We ask at which thickness of a film with (110) faces the band gap of GaN (zinc blende) reaches 3.448 eV, within 0.010 eV, and answer with GLLB-SC calculations in GPAW. The crystal structures stem from an earlier PBEsol relaxation. Runs are available at 6.4, 7.9, 9.5 and 11.1 Å and at no other setting.

The first run, at 9.5 Å, gives 3.260 eV. The value lies below the target. With only one run, the direction is unclear, so a second run at 7.9 Å follows and gives 3.262 eV. Still short of the target, we push on in the same direction to 6.4 Å, which gives 3.442 eV. The result lies within the tolerance, which ends the search after three runs.

The next table gives each run from the description above in its original order.

```
thickness (Å)  band gap (eV)
9.5                    3.260
7.9                    3.262
6.4                    3.442
```